## The density of crystals that contain aluminium and the choice of a suitable crystal

Among 11 crystals that contain aluminium, one is sought whose density equals 3.36 g/cm³ within 0.30 g/cm³. The candidates are calculated one after the other with PBE in the unnamed code. The following table gives the mean atomic mass of all candidates, as known beforehand.

```
candidate,structure,mean atomic mass (u)
ZrAl3B3N,P4/mmm,27.3
Al2N3,P-3m1,19.2
Al3P5,Pm-3m,29.5
La2AlCo2C,Immm,72.4
Cs2Ta2AlPt,P4/mmm,141.6
NaAl2O3,I4/mmm,20.8
Al2O,antifluorite,23.3
AlAu2,P4/nmm,140.3
AlCrB,Cmcm,29.9
Al2P,Pmmm,28.3
AlOsB,I4mm,76.0
```

Among crystals that contain aluminium, a higher mean atomic mass has in earlier results mostly gone with a higher density, and the search is guided accordingly. For AlOsB, the first candidate, the calculation gives 10.88 g/cm³. The value is too high. Taking Al2N3 next, whose mean atomic mass is 19.2 u and thus lower, gives 2.21 g/cm³. The last two results suggest, by a linear estimate, a mean atomic mass of about 26.7 u. ZrAl3B3N is closest among those left, at 27.3 u. It yields 3.82 g/cm³. A straight line through the last two results puts the target at a mean atomic mass of about 25.0 u. Of the crystals left, Al2O comes nearest, with 23.3 u. It gives 2.52 g/cm³. Since the required mean atomic mass should lie between 23.3 u and 27.3 u, as the results and the guiding rule indicate, and since no untried candidate has a mean atomic mass in that interval, the search closes without a result. The closest value found was ZrAl3B3N's, 3.82 g/cm³.